## Candidate search for a specified band gap among crystals of space group R-3c

Calculations with HSE06@PBE in GPAW were run on one candidate at a time to find which of 9 crystals of space group R-3c had a band gap of 3.20 eV, within 0.10 eV. The geometries had been relaxed with a different method, PBE, prior to these calculations. For each candidate, the mean atomic mass was known beforehand:

| candidate | mean atomic mass (u) |
|---|---|
| GaF3 | 32 |
| InBO3 | 35 |
| Sr4PdO6 | 50 |
| InF3 | 43 |
| MgCO3 | 17 |
| Ca4PdO6 | 33 |
| Y2O3 | 45 |
| AlGaO3 | 29 |
| AlF3 | 21 |

Among crystals of space group R-3c, a higher mean atomic mass had mostly gone with a smaller band gap in earlier results, and the choice was guided by this. The first candidate was InF3, with a band gap of 6.06 eV. The result was above the target, so the next candidate had a higher mean atomic mass. This was Sr4PdO6 (50 u), which gave 3.24 eV. Its result lay close enough to the target of 3.20 eV, so this was the crystal that was looked for.